**Picking a crystal by its mean nearest-neighbour distance from crystals of space group Pm that contain oxygen**

Suppose we need a mean nearest-neighbour distance of 2.0517 Å, within 0.0090 Å, and have 11 crystals of space group Pm that contain oxygen to choose from. Using PBE in Quantum ESPRESSO, we calculate the mean nearest-neighbour distance of one candidate after another.

We already have the mean atomic mass for all of them, as listed below.

| candidate | mean atomic mass (u) |
|---|---|
| Mg3Zn5O8 | 33.0 |
| MgCdPb2O4 | 76.9 |
| ZrHfSi2O8 | 37.8 |
| RbNaH2O2 | 23.7 |
| ZrHf2SnO8 | 57.9 |
| Mg3Cd5O8 | 47.7 |
| TiV2WO8 | 38.5 |
| WSnO5 | 54.6 |
| TiSnPb2O6 | 67.7 |
| TaSbO5 | 54.7 |
| Mg3Hg5O8 | 75.2 |

Earlier results for crystals of space group Pm that contain oxygen show that those with a higher mean atomic mass mostly have a larger mean nearest-neighbour distance. We use this to guide the choice. We start with RbNaH2O2. Its mean nearest-neighbour distance comes out as 1.5038 Å. Too low. We pick a crystal with a higher mean atomic mass, Mg3Hg5O8 (75.2 u), and get 2.0915 Å. A straight line through the last two results puts the target at a mean atomic mass of about 71.7 u. Of the crystals left, TiSnPb2O6 (67.7 u) comes nearest, and it gives 2.0597 Å. So this is the crystal we wanted, found after three runs.